### Selection of a crystal with a given longitudinal speed of sound from crystals that contain boron

Among 11 crystals that contain boron, a crystal with a longitudinal speed of sound of 6.439 km/s (tolerance 0.200 km/s) is sought. Each candidate is calculated separately with MACE-MPA-0 in MACE.

Candidates and their known mean atomic mass:

```
candidate	mean atomic mass (u)
SrSc2B2O7 (R32)	25.9
Ga2B2Sb3As (Pm)	75.2
GaB3Sb3P (R3m)	62.3
Y3ScB8 (P6/mmm)	33.2
Fe3CoB4 (Imm2)	33.7
Ti5NiSiPbB (Pm)	60.5
GaB5Sb2As4 (Cm)	55.6
BP (zinc blende)	20.9
GaB2PN2 (I-4m2)	25.1
Ba3GeSnB6O16 (P1)	34.2
Al2GaBN4 (Pmm2)	23.8
```

Among crystals that contain boron, a higher mean atomic mass has mostly gone with a lower longitudinal speed of sound in earlier results. The next candidate is chosen on this basis. The first candidate is SrSc2B2O7. Its longitudinal speed of sound is 6.146 km/s. Since the value falls short of the target, the search moves to a lower mean atomic mass. Al2GaBN4, at 23.8 u, gives 9.443 km/s. The value is too high. GaB2PN2, with its higher mean atomic mass of 25.1 u, is calculated next and yields 8.164 km/s. The search ends here without a candidate. According to the rule that guided it and the values computed so far, the wanted crystal would have a mean atomic mass from 25.1 u to 25.9 u, and none of the candidates not yet computed lies in that interval. Of the crystals computed, SrSc2B2O7 came closest, at 6.146 km/s.